**Setting the volume per atom of GaN (wurtzite) by variation of uniaxial strain along z**

The uniaxial strain along z giving a volume per atom of 11.57 Å³ ± 0.02 Å³ for GaN (wurtzite) is sought. Runs are made with PBEsol in the unnamed code. No settings other than 0, +0.6, +1.2, +1.8, +2.4 and +3 % can be run.

The first run is made at 0 %. Result: 11.37 Å³. Because stretching a crystal usually gives it more volume, and the value obtained so far is too low, the search was moved to +1.2 %. This run gave 11.51 Å³. By a straight line through the two latest results, the target lies at about +1.71 %. The run at +1.8 %, nearest to it, gives 11.58 Å³. The value is within the tolerance, and the search was stopped here, after three runs.